## Picking from crystals of space group P6_3/mmc a crystal with the right density

The question was which of 13 crystals of space group P6_3/mmc has a density of 16.367 g/cm³, to within 0.300 g/cm³. I calculated the density for one candidate at a time with PET-OMAD-S in UPET 0.3.1.

The mean atomic mass of every candidate is already known and is listed below.

```
candidate  mean atomic mass (u)
Na2MgSn                   47.25
Mg3Sn                     47.91
MgCN2                     16.08
MgGa2P2                   45.14
CsCdBr3                   97.01
MgAlAu2                  111.31
VPbS2                     80.57
Ni3Sn                     73.70
LiMg2Pt                   62.66
BaAuAs                   136.41
Ti2GaC                    44.37
AgAu2                    167.27
TaBeSi                    72.68
```

Past results for crystals of space group P6_3/mmc show the mean atomic mass and density rising together for the most part, with a higher mean atomic mass generally meaning a higher density. That shaped the order of the search. The search began with MgAlAu2, giving 10.499 g/cm³. Too low, so I moved to a crystal with a higher mean atomic mass, namely AgAu2 (167.27 u), which gave 16.237 g/cm³. This crystal fits the target, so no further candidates needed checking.